# ScGe2SbTe5 (P3m1): setting the mean nearest-neighbour distance by changing the biaxial strain in the (0001) plane

At which biaxial strain in the (0001) plane does the mean nearest-neighbour distance of ScGe2SbTe5 (P3m1) reach 2.9360 Å, within 0.0020 Å? Calculations with rev-vdW-DF2 in VASP answer this. Only the values -1.5, -0.75, 0, +0.75 and +1.5 % can be sampled in the calculations.

At 0 %, the first run gives 2.9317 Å. The value so far is too low. We know that stretching a crystal usually moves its atoms apart. The next run therefore used +1.5 %. It gave 2.9471 Å.

A linear estimate from the last two runs puts the target near +0.42 %. The closest setting is +0.75 %. It gives 2.9393 Å. We found no setting that fits. 0 % and +0.75 % are neighbouring settings, and their results bracket the target of 2.9360 Å. Both fall outside the tolerance. +0.75 % gives the closest value, 2.9393 Å. A straight line between the two results meets the target at about +0.42 %.